Locating the pressure at which NiPt2IrSi4 (Pm) reached the desired mean nearest-neighbour distance

In this section, the pressure was sought at which the mean nearest-neighbour distance of NiPt2IrSi4 (Pm) reached 2.3719 Å to within 0.0020 Å. The runs were made with MACE-MPA-0 in MACE 0.3.16. No settings other than 0, 4, 8 and 16 GPa could be used for the runs.

The search began at 4 GPa, where the value came out at 2.3836 Å.

The current result was too high. As pressure usually brings the atoms closer together, the setting was moved to 16 GPa, where the value came out at 2.3537 Å.

The last two runs, joined by a straight line, pointed to about 8.7 GPa. The next run was therefore made at 8 GPa, the nearest setting available, and gave 2.3730 Å.

This result met the target of 2.3719 Å within the tolerance, which ended the search after three runs.